We search 13 crystals that contain mercury for a band gap of 0.60 eV within 0.05 eV, running LDA in SIESTA 5.4.2 on one candidate after another. The table below lists the known mean atomic mass of each candidate.

| candidate | mean atomic mass (u) |
|---|---|
| Hg3TeS2 (I4/mmm) | 132.2 |
| MgCdHg3Se5 (Imm2) | 113.3 |
| AlCdAgHgTe4 (I-4) | 119.8 |
| Mg2ZnHgTe3S (Pmm2) | 91.2 |
| TiHgBi2O6 (P4mm) | 76.2 |
| MgHgTeSe (R3m) | 107.9 |
| CdHg5Te3S3 (P3m1) | 132.9 |
| InHgO (P4/mmm) | 110.5 |
| Mg3BeHg3S7 (R3m) | 64.9 |
| MgHg2S3 (Pmn2_1) | 86.9 |
| Al2HgTe4 (I-4) | 109.3 |
| MgHgSe2 (P3m1) | 95.7 |
| CdHgSeS (Pmm2) | 106.0 |

Within crystals that contain mercury, a higher mean atomic mass mostly means a smaller band gap, as earlier results show. This trend steers the selection.

The search begins with Mg3BeHg3S7. Its band gap comes out at 0.66 eV. Too high. The next choice is TiHgBi2O6, with a higher mean atomic mass of 76.2 u, and it returns 1.78 eV. The value for TiHgBi2O6 goes the wrong way despite its mean atomic mass. The rule of thumb has limits, and the search carries on. To bring the value down, we pick a crystal with a higher mean atomic mass, AlCdAgHgTe4 at 119.8 u. It gives 0.57 eV. This crystal satisfies the target of 0.60 eV within the tolerance, and the search closes after three runs.